Goal for MgZnO2 (P-4m2): find the biaxial strain in the (110) plane that gives a volume per atom of 11.917 Å³, to within 0.009 Å³. Runs are done in SIESTA 5.4.2 at the PBE+D3(BJ) level. We can set up runs at -2.4, -1.6, -0.8 and 0 % and at no other setting.

At 0 % the result is 12.098 Å³.

So far the value is too high. Known from physics: stretching a crystal usually gives it more volume. Next run uses -0.8 % and gives 12.042 Å³.

Drawing a straight line through the two latest results points to roughly -2.59 %. At -2.4 %, the nearest setting, the value is 11.914 Å³.

Close enough to 11.917 Å³. Stopped after three runs.